# Screening of crystals that contain silicon with respect to band gap

The aim was to find which of 13 crystals that contain silicon has a band gap of 1.40 eV to within 0.10 eV. Candidates were calculated one after another with VASP at the PBE+D3(BJ) level. The atomic positions and cell parameters had been optimized with PBE before these calculations were performed. The table below summarizes the mean atomic mass of the candidates, which was known prior to the search.

```
candidate      structure  mean atomic mass (u)
Si4SnC5            I-4m2                 29.11
ZnCdSiGeO6            R3                 37.45
SiGe3Pb4C8         I-4m2                 73.18
SiGeO4            P2_1/c                 27.45
In2SiGeO7           Imma                 40.21
Si3GePb4C8         I-4m2                 67.61
In2Si2O7           Fd-3m                 36.16
Zn4SiGeSn2O12         R3                 39.58
Si4SnC5             P3m1                 29.11
SiO2                  C2                 20.03
SiGePb2C4          P-42m                 70.39
CaAl2SiPb           P3m1                 65.87
CaSi2               R-3m                 32.08
```

Earlier results for crystals that contain silicon show that those with a higher mean atomic mass mostly have a smaller band gap. This trend was used to guide the choice of candidates.

The search was started with SiO2, giving 5.65 eV. A crystal with a higher mean atomic mass was required, since the result was too high. For SiGe3Pb4C8, with 73.18 u, the calculation yielded 0.48 eV. Fitting a straight line to the last two results pointed to a mean atomic mass of about 63.72 u. Next was CaAl2SiPb, with 65.87 u, the nearest available. Result: 0.00 eV. With CaAl2SiPb, the result departed from the target despite the rule of thumb, so the mean atomic mass is evidently not decisive on its own. The search was then continued. Since the value fell short of the target, In2SiGeO7, with a lower mean atomic mass of 40.21 u, was calculated next, yielding 1.35 eV. Since this result lies within the tolerance, the search was concluded with this crystal.